For Ru11Mo (R32), the strain along [1-100] under uniaxial stress is sought that gives a volume per atom of 13.94 Å³, with a tolerance of 0.01 Å³. All runs use PBE in Quantum ESPRESSO 7.5. Calculations can be carried out at the following settings only: -1, -0.5, 0, +0.5 and +1 %.

Run 1, at 0 %, gives 13.91 Å³. The current result is too low. It is known that stretching a crystal usually gives it more volume, so the search moves to +0.5 %, where the value is 13.94 Å³. This is within the tolerance, and the search ends.